# Finding the strain along [010] under uniaxial stress at which Ti2NbVO8 (Pmmm) reaches a target volume per atom

Calculations with PET-OMat-S in UPET 0.3.1 are used to determine the strain along [010] under uniaxial stress at which the volume per atom of Ti2NbVO8 (Pmmm) equals 11.097 Å³, within a tolerance of 0.010 Å³. Calculations can be carried out only at the following settings: -3, -2, -1 and 0 %.

We begin at -3 % and obtain 10.948 Å³. Because the current value is too low and stretching a crystal usually gives it more volume, the setting is moved accordingly. The run at -1 % gives 11.092 Å³. Since this is within the tolerance, the search is complete.